We go through 13 crystals that contain aluminium one at a time, computing the elastic constant C11 with PBEsol in the unnamed plane-wave code, until one lands within 10.0 GPa of 274.8 GPa. Earlier calculations supply the volume per atom of the candidates. They appear in the following table.

| candidate | structure | volume per atom (Å³) |
|---|---|---|
| Al3CoRh | P3m1 | 14.28 |
| AlFe | CsCl type | 11.52 |
| AlCuAg2 | P3m1 | 15.08 |
| HfAlCoRh | P4mm | 14.25 |
| Al2CoRu | P4/mmm | 12.29 |
| Al2CoAu | Heusler | 13.56 |
| LiAlCd2Se4 | I-42m | 25.42 |
| Hf2AlCu | P4/mmm | 17.15 |
| NbAl3Ni2 | P4/mmm | 13.23 |
| NbAlRh2 | P4/mmm | 14.25 |
| Ti3NbAl2N2 | P3m1 | 13.13 |
| Ba2AlOsS6 | Fm-3m | 20.92 |
| NbAl2Ru3 | P-3m1 | 13.98 |

Earlier results for crystals that contain aluminium show that those with a larger volume per atom mostly have a lower elastic constant C11. This guides the choice of candidates.

We start with HfAlCoRh and get 230.5 GPa. That is too low, so we move to a crystal with a smaller volume per atom: Al2CoRu, at 12.29 Å³. It gives 323.2 GPa. A straight line through the last two results puts the target at a volume per atom of about 13.31 Å³. Of the candidates left, NbAl3Ni2 comes nearest (13.23 Å³) and gives 270.3 GPa. That matches 274.8 GPa, and the search ends with this crystal after three runs.